## Volume per atom of B6AsN5 (Cm) as a function of pressure

We look for the pressure that gives B6AsN5 (Cm) a volume per atom of 7.05 Å³, to within 0.01 Å³. Each run is a PBEsol calculation in VASP. Each run must use one of the listed settings. These are 0, 4, 8 and 12 GPa.

The first run, at 4 GPa, gives 6.96 Å³. Our value is too low. Because pressure lowers the volume per atom, the search moves toward 0 GPa. That run gives 7.05 Å³. The result matches 7.05 Å³ within the tolerance. We stop here.